Which of 10 crystals with the zinc-blende structure has a volume per atom of 23.11 Å³, within 1.00 Å³? We calculate the volume per atom for one candidate at a time, using BLYP+D3(BJ) in VASP. We start from what is known. The following table lists the mean atomic mass of each candidate.

| candidate | mean atomic mass (u) |
|---|---|
| ZnS | 48.7 |
| HgS | 116.3 |
| MgO | 20.2 |
| NdTe | 135.9 |
| GaSb | 95.7 |
| GaP | 50.3 |
| PtTe | 161.3 |
| GaN | 41.9 |
| HgSe | 139.8 |
| HgTe | 164.1 |

For crystals with the zinc-blende structure, earlier results suggest a pattern. Where the mean atomic mass is higher, the volume per atom is mostly larger as well. We let this guide the search.

We start the search with GaN and obtain 11.68 Å³. The result falls short of the target. So we look for a higher mean atomic mass and take GaSb, with 95.7 u. Its result is 28.93 Å³. We are above the target, so the next crystal should have a lower mean atomic mass. GaP fits, with 50.3 u, and gives 20.29 Å³. In all, three runs were made, and none produced the crystal we were after. The rule that steered the search, read together with these results, places the wanted mean atomic mass between 50.3 u and 95.7 u. No untried candidate has a value there. The closest was GaP, at 20.29 Å³.